### Adjusting the strain along [100] under uniaxial stress to set the volume per atom of Rb2Sn2O5 (P4/mmm)

For Rb2Sn2O5 (P4/mmm), we searched for the strain along [100] under uniaxial stress yielding a volume per atom of 16.774 Å³ within 0.007 Å³, with each run calculated at the PBE level in GPAW. Runs can be carried out only at -2.4, -1.2, 0, +1.2 and +2.4 %, with no intermediate settings.

The search starts at +2.4 % with a result of 16.914 Å³. With the current value too high, the choice of the next setting follows from the fact that stretching a crystal usually gives it more volume. Accordingly, 0 % is calculated next and yields 16.826 Å³. A straight line through the last two runs reaches the target at about −1.4 %. The nearest available setting is −1.2 %, which gives 16.793 Å³. The linear estimate based on the last two runs is about −1.9 %, and the closest setting that can be used, −2.4 %, gives 16.759 Å³. The search ends without a setting inside the tolerance. The neighbouring settings −2.4 % and −1.2 % give results on either side of 16.774 Å³, and of these, −2.4 % is the closer, with 16.759 Å³. Linear interpolation between the two gives about −1.9 % for the target.